Target minimum direct gap: a search over crystals of space group Amm2 that contain chlorine

The aim is to find, among 11 crystals of space group Amm2 that contain chlorine, one with a minimum direct gap of 2.86 eV (tolerance 0.20 eV). Each candidate is calculated in turn with HSE06@PBE in GPAW 26.7.0. These calculations use structures relaxed with PBEsol.

Candidates and their mean atomic mass, known beforehand:

| candidate | mean atomic mass (u) |
|---|---|
| Li5PS4Cl2 | 22 |
| NaLiB2Cl8 | 28 |
| SnH5CN2Cl3 | 23 |
| Ag5PS4Cl2 | 64 |
| Cs2SnPbBr5Cl | 103 |
| Li2BrCl | 32 |
| Tl2BrCl | 131 |
| NaAgCl2 | 50 |
| Ag2BrCl | 83 |
| NaLiCl2 | 25 |
| Cs2BaSnBr5Cl | 96 |

The choice is guided by earlier results for crystals of space group Amm2 that contain chlorine: where the mean atomic mass is higher, the minimum direct gap is mostly smaller.

For NaLiCl2, the first candidate, the result is 6.40 eV. Too high. Next is Cs2BaSnBr5Cl, with the higher mean atomic mass of 96 u, giving 2.56 eV. A linear estimate from the last two results points to a mean atomic mass near 90 u, so we take Ag2BrCl (83 u), the nearest remaining, and get 2.74 eV. Ag2BrCl reaches 2.74 eV, which meets the target.